**Screening crystals that contain silicon for Fermi velocity**

Which of 13 crystals that contain silicon has a Fermi velocity of 9.825 ×10⁵ m/s, within 0.300 ×10⁵ m/s? Candidates are calculated one after another with rev-vdW-DF2 in Quantum ESPRESSO. Earlier calculations give the mean nearest-neighbour distance of each candidate, as listed below.

```
candidate  structure  mean nearest-neighbour distance (Å)
SiPb2C          Pmm2                               2.2441
InAuSi          I4mm                               2.8283
SiPbC2          Pmm2                               1.9017
TaSiC2           R3m                               1.7762
SiPbAsP          R3m                               2.4438
InAgSi          I4mm                               2.8758
SiC          WC type                               2.0992
SiTe2      CdI2 type                               2.7350
HfSiC2         P-6m2                               2.0217
TaSiSnC          R3m                               2.1620
BeSiP2         P-6m2                               2.1861
ZrSiC2         P-6m2                               2.0030
ZnSiN2         P-6m2                               1.8337
```

Earlier results for crystals that contain silicon show that those with a larger mean nearest-neighbour distance mostly have a higher Fermi velocity. This guides the choice among the candidates. Starting with SiTe2 gives 5.013 ×10⁵ m/s. The value is below the target. A candidate with a larger mean nearest-neighbour distance, InAgSi at 2.8758 Å, gives 9.874 ×10⁵ m/s. That value meets the target of 9.825 ×10⁵ m/s, so this crystal is the one looked for.